Calculations with WC in Quantum ESPRESSO determine at which strain along [010] under uniaxial stress the band gap of Na4Mg2SeS3 (Fmm2) comes to 2.495 eV within 0.007 eV. The geometries stem from an earlier relaxation at the PBEsol level. The available settings are limited to 0, +1.5, +3 and +4.5 %.

We start at 0 % and obtain 2.568 eV.

The result at the extreme setting exceeds the target, which leaves settings on a single side. Of these, +1.5 % is the next to run, and it returns 2.556 eV.

The direction is right but the step too small, so the next run uses +4.5 % and gives 2.430 eV.

The last two runs define a straight line that meets the target at about +3.0 %. We therefore calculate at +3 %, the nearest option, which gives 2.494 eV.

The search therefore ends after four runs, since the result falls within the tolerance.